## Tuning the density of W4SeS7 (Cm) by biaxial strain in the (100) plane

At which biaxial strain in the (100) plane does the density of W4SeS7 (Cm) come to 8.21 g/cm³? The answer is found by calculations with PBE+D3(BJ) in VASP. A deviation of up to 0.02 g/cm³ is accepted. The available settings are limited to -2.4, -1.6, -0.8 and 0 %.

At -2.4 %, the first run gives 8.44 g/cm³. The current value is too high. It is known that stretching a crystal usually lowers its density. The search therefore moves to -1.6 %, which gives 8.33 g/cm³. The linear estimate through the two latest points is -0.73 %. Rounded to an available setting, this is -0.8 %. The calculation there gives 8.22 g/cm³. The target of 8.21 g/cm³ is reached within the tolerance. The search stops after three runs.